Looking for a crystal with a chosen maximum gap near the Fermi level among point defects in crystals that contain indium

In this part I wanted to find out which of 13 point defects in crystals that contain indium has a maximum gap near the Fermi level of 2.00 eV, within 0.07 eV. I calculated the maximum gap near the Fermi level for one candidate at a time with r2SCAN in VASP. Earlier calculations give the distance to the site's neighbours for every candidate. I list them below.

```
candidate,crystal structure,defect,mean distance to neighbours (Å)
Al4InAs2P3,Imm2,"Ge-doped, cell of 30 atoms",2.433
Ga3InAs2P2,R3m,"Se-doped, cell of 32 atoms",2.639
AlIn3O6,R3,8.33% Ge,1.968
AlIn3As4,P-43m,"Si-doped, cell of 32 atoms",2.535
Sc3InN4,P2/c,8.33% Ca,2.352
InGeSbTe4,–,"Zn-doped, sheet, cell of 28 atoms",3.248
Ga2InN3,R3,"P-doped, cell of 24 atoms",2.332
AlGa2InAs4,Pm,"Si-doped, cell of 32 atoms",2.418
TaInO4,P2/c,"Re-doped, cell of 24 atoms",1.984
AgInTe2,I-42d,"I-doped, cell of 32 atoms",3.064
Sc2AlIn3N6,Pm,"Ga-doped, cell of 24 atoms",2.308
InP,zinc blende,"Ru-doped, cell of 32 atoms",2.281
Al2GaIn2P5,R3m,"S-doped, cell of 30 atoms",2.493
```

For point defects in crystals that contain indium, earlier results suggest that the maximum gap near the Fermi level is mostly smaller when the distance to the site's neighbours is larger. I used this rule to pick candidates. I started with I-doped AgInTe2, which gave 0.47 eV. Since the result was below the target, I moved to a smaller distance to the site's neighbours and tried Ru-doped InP (2.281 Å), which gave 0.69 eV. Because the result was too low, I looked for a smaller distance to the site's neighbours and chose AlIn3O6 with 8.33% Ge at 1.968 Å. I got 2.27 eV. From a linear estimate based on the last two results, the target should lie near a distance to the site's neighbours of 2.021 Å. The closest remaining candidate was Re-doped TaInO4, at 1.984 Å, which gave 1.96 eV. This crystal is the one I was looking for, so the search ended there.